### The thickness of a film with (10-10) faces at which HgTe (wurtzite) reaches a chosen ionisation energy

The task was to determine the thickness of a film with (10-10) faces that brings the ionisation energy of HgTe (wurtzite) to 5.028 eV within 0.010 eV. I used PBEsol in VASP for this. Please keep in mind that the runs are restricted to 4, 8, 12 and 15.9 Å.

I began at 15.9 Å, which gave 4.840 eV. 8 Å was tried next, because the first run, made at the end of the range of settings, gave a value that was too low and left candidates on one side only. It gave 4.894 eV. That moved in the right direction but fell short, so the next run was further on, at 4 Å, giving 5.031 eV. The target is therefore reached at 4 Å, where the value is 5.031 eV. This required three runs.